Among 14 crystals that contain tin, which one reaches a minimum direct gap of 3.654 eV within 0.100 eV? r2SCAN calculations in the unnamed plane-wave code test one candidate at a time. From earlier calculations, the candidates have the following values of mean nearest-neighbour distance:

```
candidate,structure,mean nearest-neighbour distance (Å)
HfAl2SnO6,P4/mmm,1.9774
SnPb2Se3,P-3m1,3.0527
Si5Sn7,C2,2.5473
BaSn2PbO6,P4/mmm,2.2157
CdSnO3,R-3,2.0869
GeSnTe2,C2/m,3.0098
ZnSnAsP,R3m,2.4633
HfSi2SnO8,Cmmm,1.8374
Ba3HfSn2O9,P-3m1,2.2386
SnO2,Pbca,2.0450
HfSiSn2O8,Pm,1.9388
GeSnO4,Cmmm,1.9209
Cu2ZnSnS4,P-42c,2.3201
Si13Sn,R3,2.3669
```

For crystals that contain tin, earlier results link a larger mean nearest-neighbour distance to a smaller minimum direct gap in most cases. The choice of the next candidate follows this trend.

The search starts with BaSn2PbO6, which gives 2.636 eV. The result is too low. A crystal with a smaller mean nearest-neighbour distance follows, GeSnO4 at 1.9209 Å, and gives 1.834 eV. The rule of thumb fails for GeSnO4, whose result moved away from the target. The mean nearest-neighbour distance does not settle the matter alone. To raise the result, a crystal with a smaller mean nearest-neighbour distance is taken: HfSi2SnO8 (1.8374 Å). Its result is 3.630 eV. The result lies within the tolerance, so this crystal is the one sought. The search took three runs.